Target: a band gap of 0.856 eV, within 0.060 eV. Candidates: 14 crystals that contain mercury. I calculate them one by one with LAK, in VASP 6.6.1. All structures had been relaxed with r2SCAN first.

The table gives the known mean atomic mass of every candidate.

| candidate | mean atomic mass (u) |
|---|---|
| Cd7HgSe8 (P3m1) | 101.2 |
| Zn3HgS4 (P-43m) | 65.6 |
| KHgI3 (cubic perovskite) | 124.1 |
| Hg2Pd (P4/mmm) | 169.2 |
| ZnHgS2 (R3m) | 82.5 |
| MgCd4HgSe3S3 (Cm) | 84.0 |
| Mg2CdHg3Te6 (C2) | 127.4 |
| MgCdHgTe3 (C222) | 120.0 |
| MgCdHg2Te4 (Pmm2) | 131.0 |
| Mg2Cd3HgTe6 (C2) | 112.7 |
| Hg2PbTe2Se (Cm) | 157.1 |
| Hg4Te2SeS (P3m1) | 146.1 |
| ZnBeHgTe3 (Cm) | 109.6 |
| Zn2CdHg3O6 (P3m1) | 78.4 |

My choice follows earlier results for crystals that contain mercury, in which the band gap is mostly smaller where the mean atomic mass is higher.

Starting with MgCdHgTe3: 1.101 eV. That is above the target. Next is MgCdHg2Te4, with a higher mean atomic mass of 131.0 u. Result: 0.708 eV. Linear estimate: the target lies near a mean atomic mass of 126.9 u. The closest remaining candidate is Mg2CdHg3Te6 (127.4 u), which gives 0.809 eV. This crystal fits, which ends the search.